We look among 9 crystals that contain carbon for one with a density of 15.510 g/cm³, within 0.300 g/cm³. The density is calculated for one candidate at a time, with PBE in Quantum ESPRESSO.

For each candidate, the known mean atomic mass is given below.

| candidate | mean atomic mass (u) |
|---|---|
| Zr4AlGaC2 (P-6m2) | 60.70 |
| NbWCN (P3m1) | 75.69 |
| TiSi2C3 (P6_3mc) | 23.34 |
| NbVCS (R3m) | 46.98 |
| NaLi2C3N3O3 (Cm) | 13.58 |
| Hf2VCN2 (P3m1) | 74.66 |
| Ta2W2CN3 (P3m1) | 97.95 |
| Ta2Cr3CN4 (P3m1) | 58.59 |
| YPd2B2C (I4/mmm) | 55.90 |

The choice follows a trend from earlier results for crystals that contain carbon: where the mean atomic mass is higher, the density is mostly higher. The search begins with NaLi2C3N3O3, which gives 1.776 g/cm³. Since this is too low, a crystal with a higher mean atomic mass is taken next: Ta2W2CN3, with a mean atomic mass of 97.95 u, which gives 15.403 g/cm³. The result is close enough to 15.510 g/cm³, so this is the crystal looked for.